The question is which of 10 crystals of space group P-1 has a shear modulus of 17 GPa, within 3 GPa. We calculate the shear modulus one candidate at a time with PET-MAD-S 1.6 in UPET.

Earlier calculations give the following formation energy for each candidate.

```
candidate   formation energy (eV/atom)
HfNF                             -2.74
RbKAs2F12                        -2.67
TiWMoSnS8                        -0.82
HfPt8Mo                          -0.55
AlAgPt2F12                       -2.06
AgGeF6                           -2.12
YW6P4Cl4                         -0.46
AlCuPt2F12                       -2.09
Zr3HfSi8                         -0.64
KTlAs2F12                        -2.51
```

Earlier results for crystals of space group P-1 show that a higher formation energy mostly goes with a higher shear modulus. We use that to guide the choice. We start with KTlAs2F12. Its shear modulus is 10 GPa. Below target, so on to AgGeF6, where the formation energy is higher (-2.12 eV/atom). It gives 16 GPa. So this is the one, and the search ends here.